Which of 14 crystals of space group C2 has an effective electron mass of 0.812 mₑ, within 0.030 mₑ? Candidates were calculated one after another with r2SCAN in VASP 6.6.1. The band gap of each candidate, known from earlier calculations, is listed in the following table.

| candidate | band gap (eV) |
|---|---|
| Al3Ga3In2As8 | 0.927 |
| Mg6TeS5 | 3.140 |
| Zn2Sn2As3P | 0.532 |
| YScSi2O7 | 5.286 |
| Zr4Se7S | 1.912 |
| NaIn2CuTe2Se2 | 0.663 |
| Si5SnC6 | 1.738 |
| Si6GeSnO16 | 4.730 |
| SiGe3O8 | 4.476 |
| Si3Ge2SnN8 | 2.833 |
| AlIn3Ag4Se8 | 0.669 |
| Mg2Ag4GeSnSe8 | 0.839 |
| Zr3HfSe7S | 0.513 |
| ScInSi2O7 | 4.288 |

Guided by earlier results for crystals of space group C2, candidates were chosen on the basis that a larger band gap mostly goes with a larger effective electron mass among them.

With Mg6TeS5 as the first candidate, the effective electron mass is 0.303 mₑ. Being too low, the value calls for a larger band gap. For YScSi2O7, with 5.286 eV, the result is 1.916 mₑ. From the last two results, a straight line meets the target at a band gap of roughly 3.817 eV. Among those left, ScInSi2O7 is nearest with 4.288 eV, and its result is 0.549 mₑ. Following the linear estimate of about 4.480 eV for the band gap, the next candidate was SiGe3O8 (4.476 eV), which yields 0.493 mₑ. For SiGe3O8, the value departs from the target despite the rule of thumb, showing that the band gap is not all that matters. We proceeded with the search. Next, Si6GeSnO16 was chosen for its larger band gap of 4.730 eV, since the previous value was too low. It yields 0.811 mₑ. Accordingly, this is the crystal being sought, found after five runs.